Our target is an in-plane Young's modulus of 38.4 N/m, within 3.0 N/m, among 12 single layers. Candidates are calculated one at a time with CHGNet 0.3.0 in the chgnet package.

Earlier calculations give the mean nearest-neighbour distance for every candidate, as summarised in the following table.

| candidate | mean nearest-neighbour distance (Å) |
|---|---|
| GaAgSeS | 2.4617 |
| WS2 | 2.4067 |
| SnS2 | 2.6021 |
| RbF | 2.8125 |
| W2Se3S | 2.4848 |
| ZrTiP2Cl2 | 2.4853 |
| Ga6Te5Se | 2.5713 |
| BN | 1.4507 |
| Bi2Te3 | 3.0801 |
| PbTe | 3.1751 |
| SnSeS | 2.6502 |
| Bi2S3 | 2.7869 |

In earlier results for single layers, candidates with a larger mean nearest-neighbour distance mostly had a lower in-plane Young's modulus, so we let the mean nearest-neighbour distance steer the search. The first candidate is SnS2, with an in-plane Young's modulus of 28.5 N/m. The value lies below the target, so we move to W2Se3S, whose smaller mean nearest-neighbour distance of 2.4848 Å should help. It gives 70.4 N/m. Following a straight line through the previous two results, the target lies at a mean nearest-neighbour distance of about 2.5744 Å. We therefore take Ga6Te5Se, whose mean nearest-neighbour distance of 2.5713 Å is closest among the rest, and obtain 6.9 N/m. Since the value is too low, the next candidate should have a smaller mean nearest-neighbour distance. We chose ZrTiP2Cl2, with 2.4853 Å, and found 37.1 N/m. That result lies within the tolerance, which makes this crystal the one sought. The search took four runs in total.